This search looks among 9 crystals of space group I-4m2 that contain selenium for one whose band gap is 0.214 eV within 0.050 eV, calculating candidates one by one with B3LYP in VASP. The crystal structures used here had been relaxed beforehand with a different method, PBEsol. The table below gives the known mean atomic mass of each candidate.

| candidate | mean atomic mass (u) |
|---|---|
| Cd5SeS4 | 76.9 |
| Cd3Te2Se | 111.9 |
| ZnCd2Te2Se | 104.1 |
| Hg3Te2Se | 156.0 |
| Zn3Te2Se | 88.4 |
| BeCd2Te2Se | 94.7 |
| Pb5SeS4 | 124.3 |
| Cd2HgTe2Se | 126.6 |
| Mg3Te2Se | 67.8 |

Since earlier results for crystals of space group I-4m2 that contain selenium show a higher mean atomic mass mostly accompanying a smaller band gap, the search among them relied on this tendency.

The first candidate is Mg3Te2Se, whose band gap comes out as 3.509 eV.

The value exceeds the target, so the next candidate has a higher mean atomic mass. This is Hg3Te2Se, with 156.0 u, and it gives 0.244 eV.

This is the crystal that was sought, and the search ends here.